The question for H4SeC7 (Pbca) is which pressure gives a lattice parameter c of 17.919 Å within 0.070 Å. Runs with r2SCAN+D3(BJ) in the unnamed code settle it. Runs are possible only at 0, 1, 2 and 4 GPa, so the answer is limited to these settings.

The search begins at 0 GPa, which gives 18.795 Å.
The current result is too high, and pressure usually shortens the lattice parameters. The search accordingly continues with 1 GPa and obtains 18.349 Å.
A linear estimate from the last two runs puts the target near 2.0 GPa. We run at 2 GPa, the closest available setting, and obtain 17.934 Å.
This is within the tolerance, so the search stops here.